# Finding the strain along [111] under uniaxial stress that gives Li2AuSb (F-43m) a target density

The search looks for the strain along [111] under uniaxial stress that brings the density of Li2AuSb (F-43m) to 7.845 g/cm³ within 0.006 g/cm³, using r2SCAN calculations in VASP. Each run must use one of the following settings: 0, +0.8, +1.6 and +2.4 %.

Starting at 0 %, the result is 7.882 g/cm³. It is known that stretching a crystal usually lowers its density. As the value so far is too high, +1.6 % is chosen next and yields 7.802 g/cm³. Drawing a straight line through the last two runs puts the target at about +0.74 %. The run at +0.8 %, nearest to it, gives 7.843 g/cm³. The tolerance is met, which completes the search after three runs.